Setting the mean nearest-neighbour distance of WMoTe4 (P-6m2) by varying the biaxial strain in the (0001) plane

The question is which biaxial strain in the (0001) plane gives WMoTe4 (P-6m2) a mean nearest-neighbour distance of 2.727 Å, with a tolerance of 0.001 Å. rev-vdW-DF2 calculations in Quantum ESPRESSO settle it. Only the settings -3, -1.5, 0, +1.5 and +3 % are available for calculation, and no values in between can be run.

The search begins at 0 %, with a result of 2.741 Å. It is known that stretching a crystal usually moves its atoms apart. Because the current value is too high, the next run used −1.5 % and obtained 2.732 Å.

Drawing a straight line through the last two results puts the target near −2.3 %. The run at −3 %, the nearest setting, gives 2.725 Å. No setting reaches the target. The neighbouring settings −3 % and −1.5 % bracket 2.727 Å, but neither result is within the tolerance. The closer one is −3 %, at 2.725 Å, and a straight line between the two results would reach the target at about −2.6 %.